Which of 11 crystals of space group P-6 that contain nitrogen has an elastic constant C13 of 150.9 GPa, within 4.0 GPa? I calculated the elastic constant C13 for one candidate at a time, using SevenNet-l3i5 in SevenNet. Earlier calculations already give the formation energy of every candidate. They are listed below.

```
candidate    formation energy (eV/atom)
Ta3Al3N8                        -1.0841
Ge3Sn3N8                         0.1222
TiNbN2                          -1.2517
NbAlN2                          -0.8171
ZrMoN2                          -0.8276
HfCrN2                          -0.9437
Ta2NbN3                         -1.1558
Al3P3N8                         -0.7797
Na3Sc3Ga2N6                     -0.5773
Na3Ga2In3N6                      0.1492
ZrTaN2                          -1.3283
```

In earlier results for crystals of space group P-6 that contain nitrogen, the elastic constant C13 was mostly lower where the formation energy was higher. I took this as the guide for the search.

The first candidate is Al3P3N8, with an elastic constant C13 of 88.9 GPa. Since the value is too low, the next choice is ZrTaN2, whose formation energy is lower at -1.3283 eV/atom. The result is 149.1 GPa. This is the crystal I was looking for, so the search ends here.